Target: a band gap of 1.04 eV, within 0.04 eV, among 12 crystals that contain indium. Each candidate is calculated in turn with PBE+D3(BJ) in GPAW 26.7.0.

For all candidates, the mean atomic mass is known beforehand:

```
candidate,mean atomic mass (u)
In2Te3 (I4_1/amd),122.49
GaInCu2S4 (I-4),54.98
InAuP2O6 (C2),46.97
InBi2SbTe3Se3 (Cm),127.43
VInTe4 (P2/m),112.69
In3SbAs2 (P3m1),102.68
Ga5InSe4S2 (Cm),70.29
InAgP2O6 (C2),38.06
In4Au3Sn (P4mm),146.11
AlInTeSe (Pm),87.09
GaInBi2 (P3m1),150.63
AlGa2In3Se4S2 (Cm),74.24
```

The choice is guided by earlier results for crystals that contain indium: where the mean atomic mass is higher, the band gap is mostly smaller.

First, In2Te3 is calculated: 0.00 eV.

To raise the result, InAgP2O6 is chosen for its lower mean atomic mass of 38.06 u. It gives 1.06 eV.

The result is within tolerance, and the search ends with this crystal after two runs.